Question: what biaxial strain in the (001) plane gives Si3Ge (P-4m2) a mean nearest-neighbour distance of 2.326 Å, within 0.002 Å? The runs below use PBEsol as implemented in VASP. Available settings: -4.5, -3, -1.5 and 0 %. Calculations at other settings are not possible.

The first run, at 0 %, gives 2.368 Å. My current result is too high, and stretching a crystal usually moves its atoms apart. I therefore chose -3 % and obtained 2.339 Å. A linear estimate from the two latest runs gives about -4.3 %. The closest setting I can use is -4.5 %. It gives 2.326 Å. This result lies within the tolerance of the target, and I stop after three runs.